The strain along [0001] under uniaxial stress at which Mg3Sb2 (P-3m1) reaches a given uniaxial stress

Question: at which strain along [0001] under uniaxial stress does the uniaxial stress of Mg3Sb2 (P-3m1) reach 0.60 GPa, within 0.10 GPa? Calculations with PBEsol in SIESTA answer it. The calculations can be done at -1.6, -0.8, +0.8 and +1.6 % and at no other setting.

The first run is at +1.6 %. It gives 1.10 GPa. Because more stretching needs more tensile stress and the current value is too high, the next setting to try is -0.8 %. This yields -0.53 GPa. A straight line through the last two runs reaches the target at about +0.86 %. The nearest available setting is +0.8 %. It gives 0.55 GPa. The target was 0.60 GPa. This result is within the tolerance, so the search ends.